Objective: identify which of 12 films that contain tellurium has an electron affinity of 4.228 eV, within 0.030 eV. The electron affinity is calculated with revTPSS in VASP, one candidate at a time. The crystal structures were relaxed beforehand with a different method, PBEsol. Band gap for each candidate, from earlier calculations:

| candidate | crystal structure | film | band gap (eV) |
|---|---|---|---|
| CdHgTeSe(11-20) | R3m | 8.9 Å | 1.16 |
| Ge5Te2Se2S(010) | Cm | 8.0 Å | 0.53 |
| GeSn2Te2Se(11-20) | P3m1 | 6.4 Å | 0.32 |
| Pb2TeSe(11-20) | R-3m | 8.9 Å | 1.02 |
| CdTe(10-10) | – | 12 Å, Te at the surface | 1.47 |
| BaTe(110) | – | 10 Å, Ba at the surface | 1.59 |
| Sn2TeSe(11-20) | R-3m | 4.3 Å | 1.13 |
| HgTe(110) | – | 12 Å, Te at the surface | 0.52 |
| ZnBe3Cd2Te3Se3(10-10) | P31m | 12.2 Å | 1.96 |
| Cd2TeSe(11-20) | R3m | 8.9 Å | 1.54 |
| MgHgTeSe(11-20) | P3m1 | 6.7 Å | 1.73 |
| Sc2GeTe2Se2(100) | Imm2 | 8.4 Å | 0.42 |

Among films that contain tellurium, band gap and electron affinity mostly move in opposite directions in earlier results: a larger band gap goes with a smaller electron affinity. The search uses this.

1. Starting with HgTe(110), the calculated electron affinity is 4.312 eV.
2. The result is above the target, so the next candidate has a larger band gap: Ge5Te2Se2S(010), at 0.53 eV. It gives 4.207 eV.

This crystal meets the target of 4.228 eV within tolerance. The search ends after two runs.